Among 10 crystals that contain germanium, one with a minimum direct gap of 4.349 eV to within 0.100 eV is sought. Candidates are calculated one after another, using r2SCAN in the unnamed code. The candidates and their known mean atomic mass are listed below.

| candidate | structure | mean atomic mass (u) |
|---|---|---|
| Si4GePbN8 | Pm | 36.0 |
| MgGeSb2 | Pna2_1 | 85.1 |
| Sc2Ge3Te3Se3 | C2/m | 84.3 |
| Mg2GeO4 | P-3m1 | 26.5 |
| ZrHf2GeO8 | Pmm2 | 54.1 |
| ZnGa2GeN4 | I-42m | 41.7 |
| CsGeI3 | cubic perovskite | 117.2 |
| SiGe5N8 | Cc | 35.9 |
| Mg2HfGeO6 | R3 | 39.6 |
| GeSnO4 | C2/m | 42.6 |

Within crystals that contain germanium, earlier results associate a higher mean atomic mass mostly with a smaller minimum direct gap, which guides the choice. Starting with SiGe5N8, the calculated minimum direct gap is 3.369 eV. This is below the target, so a crystal with a lower mean atomic mass is taken next: Mg2GeO4, with a mean atomic mass of 26.5 u. It gives 4.300 eV. Mg2GeO4 meets the target with 4.300 eV, after two runs.